## The biaxial strain in the (001) plane at which FeNi2Ge (P4/mmm) reaches a target density of states near the Fermi level

The question here is which biaxial strain in the (001) plane sets the density of states near the Fermi level of FeNi2Ge (P4/mmm) to 0.844 states/eV per atom, within 0.007 states/eV per atom, and we answer it with PBE calculations in VASP 6.6.1. Only the settings -2, -1, 0, +1 and +2 % are open to calculation.

Our first run uses 0 % and returns 0.755 states/eV per atom. The value is too low. With only one run we cannot tell the direction, so we try +2 % as well and obtain 0.842 states/eV per atom. The result meets the target within the tolerance, and the search stops after two runs.